This section determines the share of Mg replaced by Zn at which the static permittivity of MgCN2 (R-3m) reaches 12.53, within 0.50. The question is answered by calculations with r2SCAN in the unnamed plane-wave code. The set of permitted settings comprises 0, 33.3, 66.7 and 100 % and nothing beyond these.

At 100 %, the first run produces a value of 16.23.

The search began at the edge of the range of settings, where the computed value proved too high. All remaining candidates lie on a single side, and among them 33.3 % is examined next, with a result of 10.81.

Drawing a straight line through the two most recent runs gives an estimate of about 54 %. Of the available settings, 66.7 % lies nearest, and the run there gives 13.50.

The search ends without a setting that meets the tolerance. The target of 12.53 falls between the values obtained for 33.3 % and 66.7 %, two neighbouring settings, and the nearer result is that of 66.7 %, namely 13.50. Interpolating linearly between them gives an estimate of about 55 %.

The table that follows lists each run in the order in which it was made.

| share replaced (%) | static relative permittivity |
|---|---|
| 100 | 16.23 |
| 33.3 | 10.81 |
| 66.7 | 13.50 |